**Band gap of BN (P6_3/mmc) versus biaxial strain in the (0001) plane: search for a target value**

Runs with non-SCC DFTB+LJ in DFTB+ 25.1 determine at which biaxial strain in the (0001) plane the band gap of BN (P6_3/mmc) comes to 3.495 eV, within 0.006 eV. All structures had been relaxed with rVV10 before these calculations. Results can be obtained for -2.4, -1.2, 0, +1.2 and +2.4 %, but not for intermediate or other settings.

At 0 %, the first run yields 3.454 eV. Too low, and the direction is not yet known. A probe at +1.2 % gives 3.427 eV.

Going the other way, a run at -1.2 % yields 3.483 eV. The change went the right way but fell short, so the next run is at -2.4 %, giving 3.513 eV. None of the available settings meets the target. The results for -2.4 % and -1.2 %, which are neighbours, enclose 3.495 eV but both lie outside the tolerance. Of the two, -1.2 % is closer, with 3.483 eV. Linear interpolation gives an estimate of about -1.7 %.